We want to find the volume per atom at which Nb (diamond) has a pressure of −3.8 GPa, give or take 0.5 GPa. To find it, we run LDA calculations in the unnamed code. The available settings are limited to 20.984, 22.892, 23.845, 24.799, 25.753 and 26.707 Å³.

Our first try is at 22.892 Å³, which gives 3.7 GPa. Our current value is too high, and a smaller volume means a higher pressure. The search therefore moves to 24.799 Å³, which gives −2.9 GPa. That moved toward the target without reaching it. The next run is further on, at 25.753 Å³, and gives −5.3 GPa. No setting reaches the target. The settings 24.799 Å³ and 25.753 Å³ are neighbours, and the target of −3.8 GPa lies between their results, but neither result is within the tolerance. The closer one is 24.799 Å³, with −2.9 GPa. A straight line between the two results would reach the target at about 25.16 Å³.